Which strain along [11-20] under uniaxial stress gives Au5Sn (R32) a volume per atom of 18.901 Å³, within 0.006 Å³? To find out, we ran PBE calculations in VASP 6.6.1 at several settings. We were able to run the calculations at -2, -1, 0, +1 and +2 %, and at no other settings.

The initial setting is -2 %, and it gives 18.845 Å³. Because stretching a crystal usually gives it more volume, a result that is too low tells us which side of the range to try next. We therefore choose 0 % and obtain 18.897 Å³. The result is close enough to the target of 18.901 Å³, and the search stops after two runs.